The question addressed here is which of 10 point defects in crystals that contain nitrogen reaches a defect formation energy of 2.650 eV, with a tolerance of 0.100 eV. It is answered by calculating the defect formation energy with LDA in GPAW, candidate by candidate. The maximum shift of a host atom of each candidate is known from earlier calculations and is listed below.

| candidate | crystal structure | defect | max. shift of a host atom (Å) |
|---|---|---|---|
| Si5GeN8 | Pm | N vacancy (site 2 of 8), cell of 27 atoms | 0.4 |
| SiGe5N8 | Pm | N vacancy (site 4 of 8), cell of 27 atoms | 0.2 |
| Si2GeN4 | Pm | N vacancy (site 2 of 8), cell of 27 atoms | 0.3 |
| Si3Ge3N8 | R3 | Ge vacancy, cell of 27 atoms | 0.1 |
| ZnSiN2 | P3m1 | Si interstitial, cell of 37 atoms | 1.7 |
| Ge4SN4O | Cm | Ge interstitial, cell of 31 atoms | 0.6 |
| Al2PN | R3m | P vacancy, cell of 27 atoms | 0.4 |
| Si9Ge3N16 | P1 | Si interstitial, cell of 29 atoms | 0.3 |
| Si2Ge3SnN8 | Pm | N vacancy (site 5 of 8), cell of 27 atoms | 0.1 |
| Al2GaN3 | P-3m1 | N vacancy (next to 3 Al and 3 Ga), cell of 23 atoms | 0.1 |

The search is guided by earlier results for point defects in crystals that contain nitrogen: in these, a larger maximum shift of a host atom is mostly accompanied by a lower defect formation energy. Calculated first, the N vacancy in Si2Ge3SnN8 gives a defect formation energy of 5.567 eV. Too high, so the Ge interstitial in Ge4SN4O is tried next, with a larger maximum shift of a host atom of 0.6 Å. Its result is 2.613 eV. This lies within the tolerance around the target of 2.650 eV, so this crystal is the one sought. The search required two runs.